We have 13 indium-doped crystals. We want one with a substitution energy of -0.91 eV, give or take 0.10 eV. Each candidate is calculated in turn, using r2SCAN in VASP.

Before we start, here is the change in volume per atom of each candidate, taken from earlier calculations.

| candidate | crystal structure | defect | change in volume (%) |
|---|---|---|---|
| PdTe | NiAs type | In-doped, cell of 32 atoms | 2.3 |
| Cr2AlC | P6_3/mmc | In-doped, cell of 32 atoms | 1.7 |
| SiGe | P6_3mc | In-doped, cell of 32 atoms | 1.9 |
| Ba2SnO4 | Pbam | In-doped, cell of 28 atoms | 0.8 |
| Li4Mg3Cd | R-3m | In-doped, cell of 32 atoms | -1.1 |
| SiGeSn2O8 | Cmmm | In-doped, cell of 48 atoms | 2.3 |
| Al2CdSO3 | R-3m | In-doped, cell of 28 atoms | 0.7 |
| Si7Ge9 | P3m1 | In-doped, cell of 48 atoms | 0.8 |
| TiAl6W | C2/m | In-doped, cell of 24 atoms | 2.1 |
| ZrPdSn | half-Heusler | In-doped, cell of 24 atoms | 0.2 |
| V2AlC | P6_3/mmc | In-doped, cell of 32 atoms | 1.6 |
| Cr2HgS4 | spinel | In-doped, cell of 28 atoms | 0.5 |
| SrHfSb2Te2 | P4mm | In-doped, cell of 24 atoms | 0.8 |

In earlier results for indium-doped crystals, change in volume per atom and substitution energy mostly rise together. So we pick candidates by their change in volume per atom.

First up: In-doped Cr2AlC. We get a substitution energy of 1.15 eV. Above the target, so the next candidate should have a smaller change in volume per atom. In-doped Li4Mg3Cd, at -1.1 %, gives -0.95 eV. This crystal meets the target, -0.91 eV, and we stop after two runs.